The volume per atom of Zr2SN2 (P-3m1) is to be brought to 14.724 Å³, within 0.040 Å³, by choice of the biaxial strain in the (0001) plane. Runs at several settings are calculated with PBEsol in Quantum ESPRESSO 7.5. Only the settings -1.5, 0, +1.5 and +3 % can be used for the runs.

First, +1.5 % is tried. This gives 14.487 Å³.

It is known that stretching a crystal usually gives it more volume. With the current value too low, the search was therefore moved to +3 %, which gave 14.743 Å³.

This result is accepted, as it falls within the tolerance of the target. The search required two runs.

Between the runs, interpolation gives about +2.89 % for exactly 14.724 Å³.